This section searches 12 crystals of space group P4/mbm for one with a density of states near the Fermi level of 0.72 states/eV per atom, within 0.10 states/eV per atom, calculating one candidate at a time with PBEsol in VASP.

From earlier calculations, the mean nearest-neighbour distance of every candidate is already known, as listed below.

```json
[
  {"candidate": "SrNbO3", "mean nearest-neighbour distance (Å)": 2.147},
  {"candidate": "La2MgNi2", "mean nearest-neighbour distance (Å)": 2.795},
  {"candidate": "Pr2SnPb2", "mean nearest-neighbour distance (Å)": 3.109},
  {"candidate": "Al2Mo3", "mean nearest-neighbour distance (Å)": 2.524},
  {"candidate": "Lu2Pd2Pb", "mean nearest-neighbour distance (Å)": 2.835},
  {"candidate": "Y2Pd2Pb", "mean nearest-neighbour distance (Å)": 2.846},
  {"candidate": "ScB2C2", "mean nearest-neighbour distance (Å)": 1.707},
  {"candidate": "La2CdRh2", "mean nearest-neighbour distance (Å)": 2.881},
  {"candidate": "Pr2Au2Sn", "mean nearest-neighbour distance (Å)": 2.934},
  {"candidate": "Mo3B2", "mean nearest-neighbour distance (Å)": 2.189},
  {"candidate": "LaB2C2", "mean nearest-neighbour distance (Å)": 1.787},
  {"candidate": "YB2C2", "mean nearest-neighbour distance (Å)": 1.746}
]
```

Among crystals of space group P4/mbm, a larger mean nearest-neighbour distance has mostly gone with a higher density of states near the Fermi level in earlier results, and the search uses this as a guide. For LaB2C2, the first candidate, the result is 0.19 states/eV per atom. This is too low, so a crystal with a larger mean nearest-neighbour distance comes next: SrNbO3, whose mean nearest-neighbour distance is 2.147 Å. It gives 0.25 states/eV per atom. The next candidate, Mo3B2, has a larger mean nearest-neighbour distance (2.189 Å), as the last result was too low. It gives 0.49 states/eV per atom. Since the result is too low, the next candidate has a larger mean nearest-neighbour distance. La2MgNi2, with 2.795 Å, gives 0.76 states/eV per atom. The target is met by La2MgNi2, at 0.76 states/eV per atom.